This section identifies a crystal among 8 crystals of two elements whose Fermi velocity equals 11.73 ×10⁵ m/s within 0.20 ×10⁵ m/s. Each candidate is calculated in turn with sX-LDA in VASP. All calculations use structures that we first relax with r2SCAN. We list the known mean atomic mass of the candidates below.

```json
[
  {"candidate": "RhW", "structure": "P4/mmm", "mean atomic mass (u)": 143},
  {"candidate": "InAg3", "structure": "Cu3Au type", "mean atomic mass (u)": 110},
  {"candidate": "HgSe", "structure": "rock salt", "mean atomic mass (u)": 140},
  {"candidate": "PtW", "structure": "Pmma", "mean atomic mass (u)": 189},
  {"candidate": "AlAs", "structure": "NiAs type", "mean atomic mass (u)": 51},
  {"candidate": "HfIr", "structure": "P4/mmm", "mean atomic mass (u)": 185},
  {"candidate": "IrW", "structure": "P4/mmm", "mean atomic mass (u)": 188},
  {"candidate": "Al2Pt", "structure": "antifluorite", "mean atomic mass (u)": 83}
]
```

The choice of candidates follows a trend seen in earlier results for crystals of two elements. In these, a higher mean atomic mass usually comes with a lower Fermi velocity.

For RhW, the first candidate, the calculation gives 9.17 ×10⁵ m/s.

A lower mean atomic mass should raise the result, so we calculate Al2Pt, with 83 u, and find 11.65 ×10⁵ m/s.

This crystal is therefore the one we look for, and the search ends.